The task is to find, among 9 crystals of space group P-4m2, a crystal whose effective hole mass is 0.226 mₑ within 0.050 mₑ. Each candidate is calculated in turn with LDA, using FLEUR MaX-R8.1. The crystal structures had been relaxed beforehand with PBE. For each candidate the band gap has been calculated before, and the values are listed in the table.

```json
[
  {"candidate": "GeSiC2", "band gap (eV)": 1.45},
  {"candidate": "ZnCdTe2", "band gap (eV)": 0.48},
  {"candidate": "Al2SbAs", "band gap (eV)": 0.58},
  {"candidate": "MgZnTe2", "band gap (eV)": 1.27},
  {"candidate": "Zn2TeS", "band gap (eV)": 0.69},
  {"candidate": "GaBAs2", "band gap (eV)": 0.33},
  {"candidate": "GaAlAs2", "band gap (eV)": 0.65},
  {"candidate": "LuTaO4", "band gap (eV)": 2.02},
  {"candidate": "YNbO4", "band gap (eV)": 1.62}
]
```

In earlier results for crystals of space group P-4m2, those with a larger band gap have mostly had a larger effective hole mass, so we choose candidates with this in mind.

The first candidate is ZnCdTe2, whose effective hole mass comes out at 0.112 mₑ. The result is below the target. The next candidate should have a larger band gap, and Al2SbAs, at 0.58 eV, gives 0.159 mₑ. That is too low, so we turn to a crystal with a larger band gap: GaAlAs2, whose band gap is 0.65 eV. It gives 0.109 mₑ. Contrary to the rule of thumb, GaAlAs2 takes us further from the target. Clearly the band gap does not settle the matter alone, and we continue. Since the value is too low, we choose MgZnTe2, with a larger band gap of 1.27 eV, and obtain 0.257 mₑ. This is the crystal we were looking for, so the search ends here.